# The biaxial strain in the (001) plane required for a chosen mean nearest-neighbour distance in TiWO4 (Pmn2_1)

At which biaxial strain in the (001) plane does the mean nearest-neighbour distance of TiWO4 (Pmn2_1) come to 1.9475 Å, to within 0.0009 Å? We answer this question with r2SCAN calculations in VASP 6.6.1. Runs may be carried out at -2, -1, 0, +1 and +2 %, and at no other settings.

At 0 %, the initial run gives 1.9427 Å. We know from physics that stretching a crystal usually moves its atoms apart. With the present value too low, the appropriate next setting is +1 %, and the calculation there gives 1.9473 Å. This agrees with the target within the tolerance, and the search concludes.